We ask at which biaxial strain in the (001) plane the volume per atom of Si2GeN4 (Cc) reaches 10.607 Å³, within 0.020 Å³. We answer this with GFN1-xTB calculations in tblite 0.8.0. Calculations are available only at -3, -2, -1 and 0 %.

The first run, at 0 %, gives 10.872 Å³.
The result to date is too high. The next step follows from the fact that stretching a crystal usually gives it more volume. Setting -2 % gives 10.604 Å³.
It matches 10.607 Å³ within the tolerance. The search ends after two runs.